# Selecting from crystals of four elements by target mean nearest-neighbour distance

Among 10 crystals of four elements, the task is to find a crystal whose mean nearest-neighbour distance is 2.94 Å to within 0.04 Å. The mean nearest-neighbour distance is calculated with AM05, in SIESTA, candidate by candidate. Known values of mean atomic mass for all candidates are as follows.

\begin{tabular}{lr}
\hline
candidate & mean atomic mass (u) \\
\hline
NaLu2CuO4 (I-4m2) & 62.6 \\
Mg2GaAgTe4 (I-42m) & 92.1 \\
Mg3Ag2P2S (P4/mmm) & 47.8 \\
CsPH2O4 (P2\_1/m) & 28.7 \\
WSiGe2O8 (P3m1) & 40.4 \\
Mg3Cu2P2S (P4/mmm) & 36.8 \\
V2MnCdO7 (C2) & 34.7 \\
Ba2ZrHfO6 (Fm-3m) & 64.0 \\
BaSrSn2Se6 (Imm2) & 93.6 \\
NaBiTeSe (P3m1) & 109.6 \\
\hline
\end{tabular}

The choice is guided by earlier results for crystals of four elements: where the mean atomic mass is higher, the mean nearest-neighbour distance is mostly larger too.

The search starts with NaLu2CuO4, which gives 2.22 Å. Below target. Next is NaBiTeSe, whose mean atomic mass is higher, at 109.6 u. It returns 2.91 Å. The search ends with this crystal, which meets the target after two runs.